**Finding the biaxial strain in the (001) plane that gives B2PN (Cm) a chosen in-plane stress**

Let me now determine at which biaxial strain in the (001) plane the in-plane stress of B2PN (Cm) equals −2.28 GPa to within 0.40 GPa. I calculate it with MACE-MPA-0, running MACE 0.3.16. I can only run the calculation at -1.5, -0.75, +0.75 and +1.5 %, so I will restrict the search to these settings.

To start, I take −1.5 % and get −4.24 GPa. So far the result is too low, and I know that more stretching needs more tensile stress. That points me to −0.75 %. It gives −2.15 GPa. That meets the target: at −0.75 % the value is −2.15 GPa, and it took two runs. Interpolated between the runs, the setting for exactly −2.28 GPa comes to about −0.797 %.